**Target lattice parameter a of ZrTi3O8 (Pm) and the share of Ti replaced by Hf that yields it**

The aim is to find the share of Ti replaced by Hf that brings the lattice parameter a of ZrTi3O8 (Pm) to 6.285 Å, within 0.020 Å. We answer this with LDA in VASP. The available settings are limited to 0, 33.3, 66.7 and 100 %.

We start at 0 % and obtain 5.995 Å.

Because the first run already sits at the end of the available range and its result is too low, the search continues on the one remaining side with 33.3 %, which yields 6.194 Å.

We extend the step to 100 %, since the last change is in the right direction but insufficient. The result is 6.403 Å.

From a straight line through the two most recent runs, the target lies at roughly 62 %. At 66.7 %, the closest available setting, we find 6.297 Å.

This lies within the tolerance of the target, and the search ends here.